For ZrHf2S6 (R-3), find the biaxial strain in the (0001) plane at which the density comes to 5.560 g/cm³ within 0.010 g/cm³. Each run is a calculation with PBE+D3(BJ) in VASP. The setting must be one of -1, 0, +1 and +2 %, as no other runs are possible.

A first calculation at 0 % yields 5.471 g/cm³. Known from physics: stretching a crystal usually lowers its density. With the current value too low, the search moves to −1 % and obtains 5.562 g/cm³.

Here the result meets the target of 5.560 g/cm³ within the tolerance, and the search is finished. By interpolation, the setting for exactly 5.560 g/cm³ is about −0.98 %.